Which of the crystals that contain tin has the wanted longitudinal speed of sound

The question was which of these 12 crystals that contain tin has a longitudinal speed of sound of 5.068 km/s, give or take 0.100 km/s. I ran the candidates one by one with SevenNet-l3i5 in SevenNet.

Earlier calculations give the volume per atom for each candidate:

| candidate | structure | volume per atom (Å³) |
|---|---|---|
| SrCaSn2O6 | Fm-3m | 13.7 |
| W3Ge2SnO15 | Cm | 12.3 |
| Mg2GeSnO6 | R3 | 10.7 |
| CaZnSn2O6 | R3 | 12.9 |
| CuAg2PtSn2 | Immm | 19.3 |
| Ba3Zr2SnO9 | P-3m1 | 15.1 |
| Ti6InSn | Pm-3 | 18.0 |
| CdSnO3 | R32 | 13.5 |
| Ca6GeSnO2 | P4/mmm | 22.1 |
| HfSnO4 | C2/m | 14.2 |
| SnS | rock salt | 25.0 |
| Co2NiSn | P4/mmm | 13.1 |

Earlier results help here. For crystals that contain tin, those with a larger volume per atom mostly show a lower longitudinal speed of sound. So the volume per atom guides the search.

I started with Ba3Zr2SnO9, which gave 6.508 km/s.

Too high. Next was CuAg2PtSn2, with a larger volume per atom of 19.3 Å³. The result was 2.999 km/s.

A linear estimate from the last two results points to a volume per atom near 16.8 Å³. The closest remaining candidate is Ti6InSn (18.0 Å³). The result was 5.040 km/s.

Ti6InSn comes out at 5.040 km/s, which meets the target. That took three runs.